# Finding the biaxial strain in the (0001) plane at which HfSe2 (CdI2 type) reaches a set volume per atom

This search looks for the biaxial strain in the (0001) plane at which the volume per atom of HfSe2 (CdI2 type) equals 23.623 Å³ within 0.030 Å³. Each run is a PBE+D3(BJ) calculation in VASP. In this workflow I am limited to the settings -1.5, -1, -0.5 and 0 %.

At 0 %, the first calculation yields 24.220 Å³. So far the result has been too high. Stretching a crystal usually gives it more volume, which is why I chose -0.5 % for the next run. The result was 24.023 Å³. From the last two runs, a linear estimate gives roughly -1.52 %. I use -1.5 %, as close as the settings allow, and get 23.627 Å³. With that, the target is met and no further runs are needed.